This search targets a volume per atom of 15.81 Å³ (within 0.03 Å³) for YTaCu2Si4 (P4mm) by varying the biaxial strain in the (110) plane. All runs use PBEsol in VASP. For this question I was limited to 0, +0.8, +1.6 and +2.4 %.

My first run, at 0 %, gives 15.45 Å³. At this point my result was too low. It is known that stretching a crystal usually gives it more volume, so the next setting I chose was +1.6 %, and it yielded 15.81 Å³. The result agrees with 15.81 Å³ within the tolerance, which concluded the search. In total I made two runs.